**Finding the biaxial strain in the (0001) plane that gives Ga8Te3Se5 (P3m1) a chosen density**

The goal here is to find the biaxial strain in the (0001) plane at which Ga8Te3Se5 (P3m1) has a density of 5.01 g/cm³, within 0.02 g/cm³. We answer this with PET-MAD-S 1.6+D3(BJ), using UPET. The runs can only be made at the following settings: 0, +1.5, +3 and +4.5 %.

We start at 0 %. This gives 5.22 g/cm³.

At this point the value is too high. It is known that stretching a crystal usually lowers its density, so the search moves to +3 %. The result there is 5.00 g/cm³. The run at +3 % gives 5.00 g/cm³, which is close enough to 5.01 g/cm³. In total, the search took two runs.